The task is to pick out, from 14 crystals of space group R3m, one with a band gap of 1.30 eV within 0.07 eV. The candidates are calculated singly with LAK in VASP. The crystal structures were relaxed beforehand with PBE. The mean atomic mass is already known for every candidate and is listed below.

```json
[
  {"candidate": "CsClO3", "mean atomic mass (u)": 43.3},
  {"candidate": "Y2Sc4InN7", "mean atomic mass (u)": 40.8},
  {"candidate": "Ga2In2Sb3As", "mean atomic mass (u)": 101.2},
  {"candidate": "AlGa4As5", "mean atomic mass (u)": 68.0},
  {"candidate": "SnSb2P2I2", "mean atomic mass (u)": 96.9},
  {"candidate": "TiSiC2", "mean atomic mass (u)": 25.0},
  {"candidate": "HfTi2Nb2N5", "mean atomic mass (u)": 53.0},
  {"candidate": "LaFeS3", "mean atomic mass (u)": 58.2},
  {"candidate": "InAuTeS", "mean atomic mass (u)": 117.9},
  {"candidate": "ZrSi4Ge5", "mean atomic mass (u)": 56.7},
  {"candidate": "Ta2Si3C5", "mean atomic mass (u)": 50.6},
  {"candidate": "In4As2PN", "mean atomic mass (u)": 81.8},
  {"candidate": "Ga4InN5", "mean atomic mass (u)": 46.4},
  {"candidate": "Cd4Te3Se", "mean atomic mass (u)": 113.9}
]
```

Previous calculations on crystals of space group R3m show a pattern: where the mean atomic mass is higher, the band gap is mostly smaller. This steers our choice.

1. Starting with InAuTeS, we get a band gap of 0.00 eV.
2. Since we fell short, the next candidate is SnSb2P2I2, whose mean atomic mass is lower at 96.9 u. It comes out at 0.00 eV.
3. The result is below the target, so the next pick has a lower mean atomic mass. That is AlGa4As5, with 68.0 u, and it gives 1.26 eV.

This is the one we were looking for, found after three runs.